Finding the biaxial strain in the (0001) plane that gives GaGe2SbTe5 (P3m1) a chosen density

For GaGe2SbTe5 (P3m1), the density depends on the biaxial strain in the (0001) plane. The search seeks a density of 6.33 g/cm³, within 0.01 g/cm³. The calculations use Quantum ESPRESSO 7.5 with rev-vdW-DF2. Calculations are available only at -2, -1, 0, +1 and +2 %.

The search starts at 0 %. This gives 6.35 g/cm³. The last result was too high. In general, stretching a crystal usually lowers its density. This led to +2 % as the next setting, with a result of 6.26 g/cm³. The target lies between the results at 0 % and +2 %. The next run is at +1 %, between the two. It gives 6.30 g/cm³. The results for 0 % and +1 % lie on either side of the target of 6.33 g/cm³. These two settings are neighbours, so no setting between them is available. Neither result is within the tolerance. The nearer one is 0 %, at 6.35 g/cm³. A straight line between them gives about +0.4 %.